Target: an electron affinity of 3.9 eV, within 0.1 eV. Candidates: 8 films with (001) faces that contain silicon. Method: PBE in VASP 6.6.1, one crystal per run. The structures used here were first relaxed with PBEsol. The tabulated values were then calculated on those fixed structures. From earlier calculations, the band gap of each candidate is already known:

<table>
<tr><th>candidate</th><th>crystal structure</th><th>film</th><th>band gap (eV)</th></tr>
<tr><td>ZrSiO4(001)</td><td>I4_1/a</td><td>10.5 Å</td><td>4.19</td></tr>
<tr><td>SiGe(001)</td><td>C2/c</td><td>8.3 Å, H-capped</td><td>1.44</td></tr>
<tr><td>TiSiO4(001)</td><td>P2_1</td><td>4.8 Å</td><td>0.92</td></tr>
<tr><td>Si3Ge2(001)</td><td>C2/m</td><td>10.6 Å, H-capped</td><td>1.09</td></tr>
<tr><td>SiGeN2O(001)</td><td>P2_1</td><td>14.4 Å</td><td>2.79</td></tr>
<tr><td>SiO2(001)</td><td>rutile</td><td>5.4 Å</td><td>4.31</td></tr>
<tr><td>Hf3Si2O10(001)</td><td>–</td><td>8 Å, Si at the surface</td><td>3.43</td></tr>
<tr><td>Si(001)</td><td>Cmcm</td><td>19.0 Å, H-capped</td><td>0.52</td></tr>
</table>

In earlier results for films with (001) faces that contain silicon, candidates with a larger band gap mostly showed a smaller electron affinity. That trend guides the selection here. The calculation for ZrSiO4(001), our first candidate, returns 3.2 eV. To bring the value up toward the target, we try a smaller band gap. SiGeN2O(001), at 2.79 eV, gives 3.7 eV. Too low. We move to a crystal with a smaller band gap, namely SiGe(001) (1.44 eV), which gives 3.5 eV. SiGe(001) did not follow the rule of thumb and moved the result away from the target. We continue, keeping in mind that band gap is not the whole story. To bring the value up toward the target, we try a smaller band gap. Si(001), at 0.52 eV, gives 3.9 eV. That meets the requirement, and this crystal is the one the search was after. The search took four runs.